This entry looks for a net spin moment per atom of 0.94 μB, to within 0.09 μB, among 14 films with (010) faces, calculating one candidate at a time with PBEsol in VASP.

Previous calculations give these densities of states near the Fermi level for the candidates.

| candidate | crystal structure | film | DOS within 0.2 eV of the Fermi level (states/eV per atom) |
|---|---|---|---|
| HfTaCrN3(010) | Imm2 | 6.5 Å | 0.40 |
| Mn2AsP(010) | Pmc2_1 | 17.7 Å | 0.60 |
| Fe3Te4S2(010) | – | 9 Å, S at the surface | 0.68 |
| FeNi3B4(010) | Amm2 | 5.7 Å | 0.50 |
| Fe3NiSi2(010) | Amm2 | 5.8 Å | 0.72 |
| CoCu3Ag(010) | Imm2 | 7.2 Å | 0.91 |
| Fe2Co(010) | Fmmm | 9.9 Å | 0.86 |
| Zr2VN3(010) | Immm | 8.9 Å | 0.55 |
| CrPbO4(010) | Cmmm | 6.7 Å | 0.43 |
| Fe3B10P2(010) | – | 8 Å, P at the surface | 0.39 |
| CoCuAg2(010) | C2/m | 6.7 Å | 0.83 |
| FeCo(010) | Cmmm | 6.0 Å | 0.89 |
| Fe2Co2NiPt(010) | Amm2 | 3.6 Å | 1.39 |
| Fe3Co2(010) | Fmmm | 7.9 Å | 1.14 |

Guiding the choice: in earlier results for films with (010) faces, those with a higher density of states near the Fermi level mostly had a larger net spin moment per atom.

For Fe3Co2(010), the first candidate, the calculated net spin moment per atom is 2.23 μB.

Above target, so the next pick is Fe3NiSi2(010), whose density of states near the Fermi level, 0.72 states/eV per atom, is lower. Result: 1.00 μB.

Close enough to 0.94 μB. This crystal is the one, found after two runs.